This search looks for the biaxial strain in the (001) plane at which the volume per atom of Ba2LaNbS6 (C2/m) comes to 26.437 Å³, within 0.020 Å³. Each run uses PET-OMAD-S in UPET 0.3.1. Only the values -0.8, 0, +0.8 and +1.6 % can be sampled in the calculations.

We start at 0 %. The result is 26.293 Å³. The last value was too low. It is known that stretching a crystal usually gives it more volume. This points to +0.8 % as the next setting. The run gave 26.424 Å³. This value is close enough to the target. The search is complete after two runs.